This memo describes a search among 14 crystals that contain phosphorus for a crystal whose transverse speed of sound is 2.753 km/s, within 0.090 km/s. Each candidate is calculated in turn with PBE+D3 in CP2K.

Below is a table of the candidates and their known mean atomic mass.

| candidate | mean atomic mass (u) |
|---|---|
| Al3As2P (P3m1) | 43.63 |
| InP (zinc blende) | 72.90 |
| In2SbP (P-4m2) | 95.59 |
| AlIn2AsP2 (P3m1) | 65.58 |
| In2BP3 (I-4m2) | 55.56 |
| AlTlAsP (P3m1) | 84.31 |
| Ga4SbP3 (P-43m) | 61.70 |
| GaBP2 (R3m) | 35.62 |
| NaLaPI (P4/mmm) | 79.94 |
| Al5GaAsPN4 (P3) | 30.55 |
| GaP (zinc blende) | 50.35 |
| AlGa2As2P (I-4m2) | 57.87 |
| AlInAsP (P3m1) | 61.92 |
| AlInP2 (R3m) | 50.94 |

Earlier results for crystals that contain phosphorus show that those with a higher mean atomic mass mostly have a lower transverse speed of sound. This guides the choice of candidates.

Starting with Ga4SbP3, the calculated transverse speed of sound is 3.124 km/s. Since the value is too high, the next choice is AlIn2AsP2, with a higher mean atomic mass of 65.58 u. The result is 2.730 km/s. With this result, the search for a crystal near 2.753 km/s is complete.